I looked for a crystal among 8 nitrogen-doped crystals with a maximum gap near the Fermi level of 1.93 eV, within 0.06 eV, calculating the maximum gap near the Fermi level for one candidate at a time with PBEsol in VASP 6.6.1.

The change in volume per atom of each candidate is known from earlier calculations and is listed below.

```
candidate,crystal structure,defect,change in volume (%)
AgGaS2,I-42d,"N-doped, cell of 32 atoms",-3.27
Al2CS,R3m,"N-doped, cell of 28 atoms",-1.68
CaC2,C2/c,"N-doped, cell of 24 atoms",-2.11
LiInO2,R-3m,"N-doped, cell of 28 atoms",0.58
Cu7AgO4,P2/m,"N-doped, cell of 24 atoms",-0.35
SiBi12O20,I23,"N-doped, cell of 33 atoms",0.73
CsY2AsC,P4mm,"N-doped, cell of 30 atoms",-1.25
LiBO2,P2_1/c,"N-doped, cell of 32 atoms",2.03
```

To choose among the candidates, I relied on earlier results for nitrogen-doped crystals: in these, the maximum gap near the Fermi level is mostly larger where the change in volume per atom is larger.

Starting with N-doped LiInO2, I obtain 1.36 eV. Because this is too low, I picked N-doped LiBO2 next, with a larger change in volume per atom (2.03 %). The calculation yields 3.27 eV. A linear estimate from the last two points gives a change in volume per atom of about 1.01 %, so I chose N-doped SiBi12O20, whose change in volume per atom of 0.73 % is the nearest among the remaining candidates. This gives 2.07 eV. The closest value I obtained was 2.07 eV, for N-doped SiBi12O20. Taken together with the rule used to guide the search, the results so far place the change in volume per atom of the wanted crystal between 0.58 % and 0.73 %. Because none of the remaining untried candidates lies in that window, the search ends here without a match.